Searching crystals of space group I-4m2 for a given volume per atom

The question is which of 12 crystals of space group I-4m2 reaches a volume per atom of 24.910 Å³, give or take 0.600 Å³. Each candidate gets its own PBEsol calculation in VASP. We already have the mean atomic mass for every candidate, listed below.

| candidate | mean atomic mass (u) |
|---|---|
| Ga3As2P | 65 |
| Si9Pb | 46 |
| Mg2HgTe3 | 105 |
| Mg4CdSe3S2 | 51 |
| CrMoC | 53 |
| Lu2ScInN4 | 71 |
| Ga5SbAs4 | 77 |
| TaAlSi2O8 | 33 |
| V2GeTe4 | 98 |
| TaVO4 | 49 |
| Al2In2BN5 | 36 |
| Mg3Cd2O5 | 38 |

So to pick the next candidate, we lean on what earlier results show for crystals of space group I-4m2: those with a higher mean atomic mass mostly have a larger volume per atom.

Starting with Ga3As2P, the result is 21.798 Å³.

Too low. Next is Ga5SbAs4, whose mean atomic mass is higher at 77 u, and it gives 23.835 Å³.

Since the result is below the target, we pick V2GeTe4 with its higher mean atomic mass of 98 u. That gives 24.936 Å³.

That matches the target of 24.910 Å³ within the tolerance, so this crystal is the one we wanted.